### Which strain along [1-100] under uniaxial stress gives InAgO2 (R-3m) the density I wanted

The question is at which strain along [1-100] under uniaxial stress the density of InAgO2 (R-3m) reaches 7.331 g/cm³, within 0.009 g/cm³. I answered it with HSEsol calculations in the unnamed plane-wave code. My runs are limited to -2.4, -1.2, 0, +1.2 and +2.4 %, with nothing in between.

I started at 0 % and got 7.370 g/cm³. At this point the value is too high. Since stretching a crystal usually lowers its density, I moved to +1.2 %, which gave 7.326 g/cm³.

That meets the target within the tolerance, after two runs. An interpolation between the runs puts the exact value of 7.331 g/cm³ at about +1.06 %.